**Looking through point defects in crystals that contain hafnium for a wanted change in volume per atom**

Candidates: 9 point defects in crystals that contain hafnium. Wanted: a change in volume per atom of -0.61 %, allowing 0.10 %. Each is calculated in turn with rev-vdW-DF2 in VASP 6.6.1. The candidates and their distances to the site's neighbours, known from earlier runs:

\begin{tabular}{lrrr}
\hline
candidate & crystal structure & defect & mean distance to neighbours (Å) \\
\hline
Hf3SeS5 & P3m1 & Ta-doped, cell of 36 atoms & 2.552 \\
ZrHf3Se8 & P2/m & S-doped, cell of 24 atoms & 2.544 \\
ZrHfTi2Se8 & P3m1 & 12.5\% P & 2.484 \\
HfTaSnSe6 & P3m1 & Bi-doped, cell of 36 atoms & 2.816 \\
HfSnS4 & P3m1 & 6.25\% As & 2.735 \\
HfPtTeSe3 & Pm & 16.7\% I & 2.850 \\
ZrHf4S10 & C2/m & 5\% As & 2.690 \\
Hf2TaSe6 & P-3m1 & Sb-doped, cell of 36 atoms & 2.835 \\
ZrHf4Se10 & P-3m1 & 3.33\% Sb & 2.889 \\
\hline
\end{tabular}

In earlier results for point defects in crystals that contain hafnium, a larger change in volume per atom was mostly found together with a larger distance to the site's neighbours. This steers the choice.

Run 1: Bi-doped HfTaSnSe6, with a change in volume per atom of 1.09 %. That is above the target. Moved to a smaller distance to the site's neighbours with ZrHf4S10 with 5% As, at 2.690 Å. Result: -0.58 %. This is the crystal sought (target -0.61 %). Search stopped after two runs.